Question: for which biaxial strain in the (0001) plane is the volume per atom of Al2GaP2N (P3m1) equal to 16.504 Å³, within 0.030 Å³? I settle it with calculations at the PET-MAD-S 1.6 level in UPET. I can only carry out calculations at -2.25, -1.5, -0.75 and 0 % and at no other setting.

I start at 0 %, which gives 16.902 Å³.

The result is too high. I know that stretching a crystal usually gives it more volume, so the next setting is -0.75 %. It gives 16.708 Å³.

A linear estimate from the last two runs puts the target at about -1.54 %. I use the nearest setting, -1.5 %, and obtain 16.516 Å³.

That is close enough to the target of 16.504 Å³, and I stop.

The following table gathers the runs in sequence, from the first to the last.

```
strain (%)  volume per atom (Å³)
0                         16.902
-0.75                     16.708
-1.5                      16.516
```